## Finding the strain along [010] under uniaxial stress that gives Si2GeO6 (C2) a chosen volume per atom

The question is which strain along [010] under uniaxial stress brings the volume per atom of Si2GeO6 (C2) to 13.59 Å³, within 0.01 Å³. Runs with SevenNet-0 in SevenNet are used to find it. The available runs cover the settings -1, -0.5, 0, +0.5 and +1 %. No other setting can be run.

The initial setting is 0 %. It gives 13.70 Å³. The value obtained so far was too high. It is known that stretching a crystal usually gives it more volume. The next run therefore used -0.5 %, on the side this points to. It gave 13.65 Å³. Following a straight line through the two latest results, the target should lie near -1.10 %. The run is made at -1 % and yields 13.59 Å³. This value is within the tolerance. The search ends after three runs.